Which of 12 crystals of four elements has an effective hole mass of 1.14 mₑ, within 0.04 mₑ? To find out, we calculate the effective hole mass with r2SCAN in GPAW, one candidate at a time. Earlier calculations already give the minimum direct gap of each candidate, as listed below.

| candidate | structure | minimum direct gap (eV) |
|---|---|---|
| TiGeSn2O8 | Cmm2 | 2.61 |
| Mg2AlCuTe4 | I-42m | 1.95 |
| Sc2PbB2S7 | R32 | 2.52 |
| Cs2RbAsBr6 | Fm-3m | 3.17 |
| ZrAl2PbO6 | R32 | 3.02 |
| Tl2AgBiCl6 | Fm-3m | 2.47 |
| In2CoAg3O6 | C2/m | 1.34 |
| AlGa3In2As6 | Cm | 0.72 |
| Hf2Ti2SeS7 | Cm | 0.32 |
| Zn3CdSe2S2 | Cmm2 | 1.81 |
| Sr4ZrTi3O12 | Pmmm | 2.58 |
| YSc4In3N8 | Pm | 1.41 |

Past results for crystals of four elements point the way, since a larger minimum direct gap in these crystals has mostly come with a larger effective hole mass.

First up is Tl2AgBiCl6, and its effective hole mass is 0.42 mₑ. That is too low, so the next pick has a larger minimum direct gap: Cs2RbAsBr6, at 3.17 eV. It gives 1.15 mₑ. This crystal fits the target of 1.14 mₑ, and the search ends here.